## Finding the share of Pb replaced by Pd that gives LaPb3 (Cu3Au type) a target volume per atom

We want to find the share of Pb replaced by Pd at which LaPb3 (Cu3Au type) has a volume per atom of 21.4 Å³, to within 0.6 Å³, using PBEsol in Quantum ESPRESSO. The calculations can only be carried out at 0, 33.3, 66.7 and 100 %, so the answer has to come from among these settings.

At 100 %, the first calculation yields 17.9 Å³. The first run used the setting at the very end of the range, and its result came out too low. That leaves only the settings on one side of it, so the next run used 33.3 %, which gave 25.1 Å³. A straight line through the last two runs reaches the target at about 68 %. The nearest available setting is 66.7 %, and it gives 21.5 Å³. That is close enough to the target of 21.4 Å³, and no further runs are needed.

The table below lists every run described above, in the order they were carried out.

```
share replaced (%)	volume per atom (Å³)
100	17.9
33.3	25.1
66.7	21.5
```